Using VASP with PBEsol, I searched for the biaxial strain in the (001) plane at which the in-plane stress of GeSn3O8 (C2/m) comes to 6.053 GPa, within 0.800 GPa. The runs are limited to the following settings: -3, -1.5, +1.5 and +3 %.

The first calculation, at −3 %, gives −8.467 GPa. More stretching needs more tensile stress. Given that the value is too low, −1.5 % is the sensible next setting, and it gives −4.169 GPa. Drawing a straight line through the last two results puts the target near +2.1 %. I ran the nearest setting, +1.5 %, and got 4.016 GPa. Good direction, too small a step. At +3 % the result is 7.848 GPa. The target of 6.053 GPa lies between the results for +1.5 % and +3 %, which are neighbouring settings, but neither result is within the tolerance. The closest is +3 %, with 7.848 GPa. A straight line between the two results reaches the target at about +2.3 %.